Using HSE06 in VASP, we calculate the band gap of 11 crystals with the half-Heusler structure one by one until one reaches 1.75 eV within 0.09 eV. The structures come from a prior relaxation with LDA.

The table lists the mean atomic mass of each candidate, which is already known.

```
candidate  mean atomic mass (u)
CeSeO                      78.4
CeTeO                      94.6
LiZnN                      28.8
LuPtBi                    193.0
ScPtSb                    120.6
TiPtGe                    105.2
HfPtGe                    148.7
LiZnAs                     49.1
LaPtBi                    181.0
TiPtSi                     90.3
CeSO                       62.7
```

Earlier work on crystals with the half-Heusler structure shows the band gap mostly falling as the mean atomic mass rises, so candidates with a higher mean atomic mass are expected to have a smaller band gap.

1. The search starts with LiZnN and yields 2.17 eV.
2. Too high. The next candidate, CeSO, has a higher mean atomic mass (62.7 u) and yields 2.33 eV.
3. Against expectation from the mean atomic mass, the value for CeSO lies further from the target. We carry on with the search. Since the value lies above the target, we choose a higher mean atomic mass and calculate TiPtGe (105.2 u), which gives 1.70 eV.

With this result the search finds its crystal and stops after three runs.